Density of TiNbSi4 (F222) as a function of strain along [010] under uniaxial stress

The task is to find the strain along [010] under uniaxial stress at which the density of TiNbSi4 (F222) reaches 5.122 g/cm³, within 0.007 g/cm³. PBEsol calculations in VASP 6.6.1 provide the answer. The setup permits calculations at -3.6, -2.4, -1.2 and 0 % and at no other settings.

Starting at 0 %, the result is 4.970 g/cm³. The current result is too low, and stretching a crystal usually lowers its density. The search therefore tries -1.2 % next and obtains 5.019 g/cm³. The straight line through the two latest runs hits the target at about -3.7 %. We take -3.6 %, the nearest setting, and obtain 5.119 g/cm³. This meets the target: -3.6 % gives 5.119 g/cm³, after three runs.